Searching over biaxial strain in the (111) plane for a target Poisson's ratio in CdS (zinc blende)

At which biaxial strain in the (111) plane does the Poisson's ratio of CdS (zinc blende) come to 0.354, within 0.002? I answered this with PBEsol calculations in Quantum ESPRESSO. The settings are limited to -1, 0, +1 and +2 %, so any run has to use one of them.

My first run was at 0 %. It gave 0.370.

The result lies above the target, but one run says nothing about the direction, so I added a run at +2 %. That gave 0.350.

Since the target falls between the runs at 0 % and +2 %, I chose +1 %, between the two. It gave 0.360.

This search ended without a match. +1 % and +2 % are next to each other among the available settings, and their results enclose 0.354, yet both fall outside the tolerance. I record +2 % as the closest, with 0.350. Interpolating linearly between them puts the target at about +1.6 %.